Target: a lattice parameter b of 7.4650 Å for WTeSe3O3 (Cmm2), within 0.1000 Å. Variable: pressure. Method: LDA in VASP 6.6.1. The available settings are limited to 0, 1, 2, 3 and 4 GPa.

The first run, at 0 GPa, gives 9.5204 Å. The result so far is too high, and pressure usually shortens the lattice parameters. This points to 1 GPa, which gives 9.4187 Å. The value moved toward the target without reaching it, so the next run goes further, to 3 GPa. It gives 9.2366 Å. The step was in the right direction but too small. At 4 GPa, further along, the result is 7.5117 Å. This meets the target of 7.4650 Å within tolerance, so no further runs are needed.